### Selection of a candidate from crystals of space group P1 on the basis of density

Which of 12 crystals of space group P1 has a density of 4.773 g/cm³ within 0.100 g/cm³? To answer this, candidates were calculated one after another using PBEsol as implemented in Quantum ESPRESSO.

The table below lists the candidates together with their mean atomic mass, which is known in advance.

```
candidate      mean atomic mass (u)
Si3Sn5                         84.7
AlIn4SbAsP3                    77.6
Hg2GeSnSb3P                   123.6
GeCO4                          24.8
CsAlSiO4                       36.0
ZrHf2Si3N8                     46.0
Sc2GeTe2Se2                    82.2
HfSi4GeN8                      34.0
Li2ZnGeTe2Se2                  70.6
Zn6AlGa2BN8                    37.9
In10SbAs6P3                    90.6
SiO2                           20.0
```

Among crystals of space group P1, a higher mean atomic mass has in earlier results mostly gone with a higher density. The selection of candidates was guided accordingly.

1. We began with CsAlSiO4, obtaining a density of 3.676 g/cm³.
2. As the result falls short of the target, we turned to ZrHf2Si3N8, whose mean atomic mass is higher (46.0 u). The calculated value is 6.601 g/cm³.
3. The last two results, connected by a straight line, point to a mean atomic mass of around 39.8 u. Of those remaining, Zn6AlGa2BN8 lies nearest at 37.9 u and yields 4.759 g/cm³.

This crystal meets the requirement, and no further candidates were examined.